The question was at which strain along [11-20] under uniaxial stress the Fermi velocity of Ni2SbAs (P-6m2) reached 5.860 ×10⁵ m/s, within 0.010 ×10⁵ m/s. We answered it with PBEsol calculations in the unnamed code. The answer had to come from runs at -1.5, 0, +1.5 and +3 %. Those were the only settings allowed.

We started at 0 %. The result was 5.775 ×10⁵ m/s.

This was too low. With one run only, the direction was unknown. A run at +1.5 % gave 5.679 ×10⁵ m/s.

Fitting a straight line to the last two points gave about -1.3 %. At -1.5 %, the nearest available setting, the value was 5.858 ×10⁵ m/s.

This lay within the tolerance of the target, so we stopped.